We looked for the biaxial strain in the (001) plane at which YTaO4 (P2_1) has an effective electron mass of 1.319 mₑ, to within 0.004 mₑ, using PBEsol in VASP 6.6.1. The possible settings were 0, +0.8, +1.6 and +2.4 %, and runs were restricted to these.

The first run, at 0 %, gave 1.380 mₑ.

After the first run at the end of the range gave too high a value, the only settings left were on one side of it. We ran +1.6 % next. The result was 1.317 mₑ.

With that, the target was met and the search was closed.